# Screening crystals of space group Cm that contain nitrogen by formation energy

This search uses PBE in SIESTA to calculate the formation energy of 9 crystals of space group Cm that contain nitrogen, one at a time, until one comes to -0.81 eV/atom within 0.04 eV/atom.

Each candidate's volume per atom is available from earlier work, summarised here:

```
candidate    volume per atom (Å³)
LuScIn2N4                    13.0
Al3Ga2InP5N                  20.0
ScGaInN3                     14.2
AlGaIn4N6                    14.5
Zr3Nb3CN5                    11.6
Sc3AlGa2N6                   12.9
Zr2Hf2CN3                    12.2
ZrTaNb5N7                    11.1
Zr7HfC5N3                    12.7
```

Among crystals of space group Cm that contain nitrogen, a larger volume per atom has mostly gone with a higher formation energy in earlier results. That is used here to pick candidates. For the first candidate, Zr3Nb3CN5, the calculated formation energy is -1.44 eV/atom. Below target. Next is AlGaIn4N6, chosen for its larger volume per atom (14.5 Å³), and it gives -0.32 eV/atom. By a straight line through the two latest points, the target corresponds to a volume per atom of about 13.2 Å³. We pick LuScIn2N4, at 13.0 Å³, and get -0.92 eV/atom. Since the value falls short, we turn to ScGaInN3, with a larger volume per atom of 14.2 Å³. The result is -0.83 eV/atom. So ScGaInN3 is the match, at -0.83 eV/atom, found after four runs.